We had 8 crystals that contain selenium and wanted one with a minimum direct gap of 0.375 eV, give or take 0.030 eV. Each candidate took its own revPBE+D3(BJ) calculation in CP2K, one after the other. We did not relax the structures in these runs. That had been done beforehand with PBE+D3(BJ).

For every candidate the mean atomic mass was on hand from the start, listed in the table below.

| candidate | structure | mean atomic mass (u) |
|---|---|---|
| BiSbSe3 | C2/m | 114 |
| Ga3In3Te2Se4 | Cm | 94 |
| In6Se5S | Cm | 93 |
| Ga2SeS | R3m | 63 |
| GeAsSe | Pnna | 76 |
| In2TeSe | Cm | 109 |
| P2Se3 | P2_1/c | 60 |
| Ga7InSe7S | P3m1 | 74 |

The choice was guided by earlier results for crystals that contain selenium, where those with a higher mean atomic mass mostly had a smaller minimum direct gap. The search began with BiSbSe3, at 0.170 eV. It was too low, so we went for a crystal with a lower mean atomic mass. That was Ga3In3Te2Se4, at 94 u, and it came out at 0.448 eV. That was too high, so the next crystal had a higher mean atomic mass. It was In2TeSe, with 109 u, and it gave 0.279 eV. Here is how this one ended. We were aiming for 0.375 eV, and by then the results and the search rule had narrowed the mean atomic mass to the range from 94 u to 109 u. None of the candidates still untried fell inside it, so the search stopped. The closest value came from Ga3In3Te2Se4, with 0.448 eV.